# Which biaxial strain in the (100) plane gives ZrSnSe4 (P2/m) the density we want?

At which biaxial strain in the (100) plane does the density of ZrSnSe4 (P2/m) reach 6.18 g/cm³, to within 0.02 g/cm³? Calculations with LDA in SIESTA 5.4.2 can answer that. The calculations can only be run at a fixed set of settings: -3, -1.5, 0, +1.5 and +3 %.

The first run, at 0 %, gives 6.00 g/cm³. It is well established that stretching a crystal usually lowers its density. Given that the current value is too low, -1.5 % is the natural next choice, and it yields 6.09 g/cm³. Going by a straight line through the last two runs, the target should be near -3.0 %. The nearest setting, -3 %, produces 6.18 g/cm³. That is within the tolerance, so the search ends after three runs.